### A worked example: the mean nearest-neighbour distance of Co3IrRu3 (P3m1) as a function of the strain along [0001] under uniaxial stress

In this example, the question is at which strain along [0001] under uniaxial stress the mean nearest-neighbour distance of Co3IrRu3 (P3m1) reaches 2.521 Å, within 0.002 Å. To answer it, we run calculations with PET-OMat-S in UPET 0.3.1. For this question, the allowed settings are -3, -2, -1 and 0 %. A run at any other setting is not possible.

To begin, a run at -3 % yields 2.507 Å. So far the value is too low. Since stretching a crystal usually moves its atoms apart, the next setting should lie on the side this points to, so we try -2 %. It gives 2.521 Å. We are now within the tolerance, which ends the search after two runs.